## ZnCdSeS (P3m1): finding the strain along [0001] under uniaxial stress that gives a wanted volume per atom

We looked for the strain along [0001] under uniaxial stress at which the volume per atom of ZnCdSeS (P3m1) comes to 23.68 Å³, allowing a tolerance of 0.02 Å³. Each run used PET-OMAD-S in UPET 0.3.1. Bear in mind that we can only look at 0, +1.2, +2.4 and +3.6 %, since those are the settings for which runs can be done here.

The search begins at 0 %, which gives 23.46 Å³.

The value so far is too low. Since stretching a crystal usually gives it more volume, the next setting to try is +2.4 %, which gives 23.68 Å³.

This is within the tolerance of the target, so the search stops here after two runs.